## Finding the share of Li replaced by Na at which LiH (rock salt) reaches a target refractive index

Which share of Li replaced by Na gives LiH (rock salt) a refractive index of 1.963, within 0.020? Runs with PBEsol in VASP are carried out until this is settled. The setup permits calculations at 0, 25, 50, 75 and 100 %, and no other values can be chosen.

At 50 %, the calculation yields 1.908. The result falls short of the target. With only one run, the direction is not yet known, so 0 % is tried next, giving 2.174.

The target is bracketed by the runs at 0 % and 50 %. A run at 25 %, which lies between them, gives 2.001. The results for the neighbouring settings 25 % and 50 % enclose the target of 1.963, but both miss the tolerance. Of the two, 25 % is closer, at 2.001. A linear fit between them suggests that the target would be met at about 35 %.